Among 11 films with (001) faces, we look for one whose electron affinity comes to 3.649 eV, with a tolerance of 0.100 eV. We compute the electron affinity candidate by candidate, using HSE06@PBE in GPAW. We first relax all structures with PBE and then carry out the calculations on them.

Earlier calculations supply the band gap for all candidates, and I list them here.

| candidate | crystal structure | film | band gap (eV) |
|---|---|---|---|
| NaBr(001) | rock salt | 15.1 Å | 5.26 |
| KF(001) | rock salt | 16.3 Å | 7.11 |
| HfSiO4(001) | P2_1/c | 7.5 Å | 4.93 |
| KNaTe(001) | Pnma | 4.7 Å | 2.50 |
| SiGe2(001) | Cmcm | 13.1 Å, H-capped | 0.91 |
| MgS(001) | rock salt | 13.1 Å | 3.78 |
| GeO2(001) | – | 7 Å, Ge at the surface | 2.01 |
| GaBiO3(001) | C2/m | 6.9 Å | 3.72 |
| KNa2AuO2(001) | Pnnm | 5.9 Å | 2.29 |
| Ba2HfO4(001) | I4/mmm | 20.3 Å | 4.00 |
| Mg3Si3S2O7(001) | – | 7 Å, S at the surface | 2.87 |

The choice follows a trend from earlier results. In films with (001) faces, the electron affinity is mostly smaller when the band gap is larger. We begin the search with KF(001). Its electron affinity comes out as 0.675 eV. Since the last value is too low, the next candidate is MgS(001), with a smaller band gap of 3.78 eV. We obtain 2.416 eV. From a linear estimate based on the last two results, we expect the target near a band gap of 1.42 eV. The nearest remaining candidate is SiGe2(001), at 0.91 eV, which yields 3.696 eV. The result falls within the tolerance, so this is the crystal the search is after.